Our task is to find, among 10 films that contain magnesium, a crystal whose ionisation energy is 3.180 eV, within 0.100 eV. We use LDA in SIESTA 5.4.2 and calculate one candidate after another. A different method, PBEsol, was used earlier to relax the crystal structures. Each candidate's band gap is known from earlier calculations, as shown in this table:

| candidate | crystal structure | film | band gap (eV) |
|---|---|---|---|
| MgAlGaO4(11-20) | R3m | 6.3 Å | 2.5 |
| MgGeN2(100) | Pna2_1 | 8.2 Å | 1.4 |
| MgGeO3(0001) | R-3 | 9.2 Å | 3.8 |
| MgZn2S3(11-20) | P3m1 | 3.9 Å | 3.2 |
| MgZnO2(100) | Pmmn | 6.0 Å | 1.0 |
| Mg2Si(111) | – | 15 Å, Mg at the surface | 0.5 |
| Mg5Zn10Te9Se6(100) | – | 11 Å, Se at the surface | 1.7 |
| Mg2TeS(11-20) | P3m1 | 6.4 Å | 2.6 |
| MgSe(10-10) | wurtzite | 14.6 Å | 2.6 |
| CaMg3Si2(111) | – | 15 Å, Ca at the surface | 0.5 |

Earlier results for films that contain magnesium show that those with a larger band gap mostly have a higher ionisation energy. We use this to guide our choice.

1. We begin with MgSe(10-10), and the result is 6.446 eV.
2. We are above the target, which points to a smaller band gap. The next candidate is Mg2Si(111), with a band gap of 0.5 eV, and it gives 3.133 eV.

This crystal matches the target of 3.180 eV, so we are done after two runs.